### Screening crystals of 5 elements for a wanted band gap

Which of 13 crystals of 5 elements has a band gap of 5.643 eV, within 0.200 eV? The band gap is calculated with r2SCAN in GPAW, one candidate at a time. Already available for all candidates is the mean atomic mass:

```
candidate      structure  mean atomic mass (u)
Cs2AgBiI4Br2      I4/mmm                   125
Mg2Cd2TeSeS2        Amm2                    68
TaNb4VC2N4            Cm                    57
ZrHfTi2Mo2N6          Pm                    53
Ta2Nb2RuMoN6         P-6                    69
ZrGeSn2Se4S4          C2                    70
Li2MgSnSe3S           Pc                    53
Hf4Ti2SiGeO16      P-4m2                    49
BaSrCaMoO6         F-43m                    46
AlGaInBiSb4          I-4                   113
CaMg4PbS6O24         P-3                    26
NaHfTiBiO6         F-43m                    55
Ta2Nb2WMoP6         Amm2                    84
```

Earlier results for crystals of 5 elements show that those with a higher mean atomic mass mostly have a smaller band gap. This guides the choice.

First: Li2MgSnSe3S, giving 2.495 eV. The result is too low. CaMg4PbS6O24, with the lower mean atomic mass of 26 u, follows and gives 5.579 eV. This crystal is therefore the answer, found after two runs.